## The mean nearest-neighbour distance of La2AlPtSn2 (Imm2) as we varied the biaxial strain in the (001) plane

The question was at which biaxial strain in the (001) plane the mean nearest-neighbour distance of La2AlPtSn2 (Imm2) would reach 2.8984 Å, within 0.0010 Å, and we answered it with PBE calculations in VASP 6.6.1. Only the settings 0, +0.8, +1.6 and +2.4 % are admissible for the calculations.

Our first try was at 0 %, which came out at 2.8824 Å. At this point the value was too low. We knew that stretching a crystal usually moves its atoms apart, so we moved to +0.8 %, which gave 2.8899 Å. From the last two runs, a linear estimate gave about +1.71 %. We could not run exactly there, so we took +1.6 % and got 2.8980 Å. That met the target. At +1.6 % we had 2.8980 Å, close enough to 2.8984 Å, after three runs.